To find the biaxial strain in the (0001) plane at which WMoSe4 (P-6m2) has a volume per atom of 19.31 Å³ (within 0.05 Å³), I ran a series of LDA calculations with SIESTA 5.4.2. Only -1.2, 0, +1.2 and +2.4 % are available as settings for the runs.

At 0 %, the first result is 19.64 Å³. The value so far is too high, and since stretching a crystal usually gives it more volume, the next setting to try is -1.2 %, which gives 19.28 Å³. That falls within the tolerance, so no further runs are needed. Between the runs, an interpolation puts the exact value of 19.31 Å³ at roughly -1.10 %.